# Setting the thickness of a film with (11-20) faces to hit a target ionisation energy for Na4HgP2 (R-3m)

I looked for the thickness of a film with (11-20) faces at which Na4HgP2 (R-3m) has an ionisation energy of 3.487 eV, within 0.006 eV. The runs used revTPSS in VASP 6.6.1. The structures were relaxed with PBEsol before these calculations. The calculations can only be done at 5, 7.5, 9.9 and 12.4 Å, so those are the values to pick from.

The starting point was 5 Å, which gave 2.922 eV.
Since the first setting sits at the edge of the range and fell short, only one direction is open. I ran 7.5 Å next. The result is 3.473 eV.
The value moved the right way but didn't get there. So I pushed on to 12.4 Å, which gave 3.502 eV.
The target sits between what 7.5 Å and 12.4 Å gave. A run at 9.9 Å, between them, gave 3.488 eV.
This lies within the tolerance of the target. The search took four runs.